The aim is to find the biaxial strain in the (0001) plane that gives CaMg2Sb2 (P-3m1) a minimum direct gap of 1.48 eV, to within 0.02 eV. We run calculations with PBEsol in Quantum ESPRESSO to find it. The runs are limited to -0.5, 0, +0.5 and +1 %.

The first result, at 0 %, is 1.38 eV.

The value is too low. With only one run, we do not know which direction helps. We try -0.5 % next and get 1.48 eV.

That is close enough to the target of 1.48 eV. The search stops here.